A crystal with a band gap of 2.479 eV, within 0.100 eV, was sought among 14 crystals of four elements. The band gap was calculated for one candidate after another with PBEsol in CP2K 2026.2. The table below gives the formation energy for each candidate, as obtained in earlier calculations.

```
candidate    structure  formation energy (eV/atom)
KHf2BiO6         I-42m                      -2.739
NiPtIr2Si4          Pm                      -0.675
Ba2ZnMoO6        Fm-3m                      -2.440
VW2MoSi8          Cmmm                      -0.511
Ba2Ag2BiSb       P-3m1                      -0.682
ZrHfPb2O6         Amm2                      -2.589
TaPb2BiO6         C2/m                      -1.840
K2ZnC2O6          R-3m                      -1.613
Al2GaIn3Sb6       P3m1                      -0.074
La2TaNbO8           P2                      -3.255
CuAgIrRu          P3m1                       0.186
TiCd2SnO6           R3                      -1.840
KYSO              P2/m                      -2.279
Ti2MnCN2          P3m1                      -1.222
```

The candidates were chosen with the help of earlier results for crystals of four elements, in which a higher formation energy mostly goes together with a smaller band gap.

For La2TaNbO8, the first candidate, the band gap came out as 3.474 eV. The result exceeded the target, and Ba2ZnMoO6, whose formation energy was -2.440 eV/atom, was chosen for its higher formation energy. It gave 2.211 eV. A straight line through the last two results puts the target at a formation energy of about -2.613 eV/atom. Of the candidates left, ZrHfPb2O6 comes nearest (-2.589 eV/atom), and it gave 2.535 eV. With this value the target of 2.479 eV is reached within the tolerance, and this crystal was taken as the answer after three runs.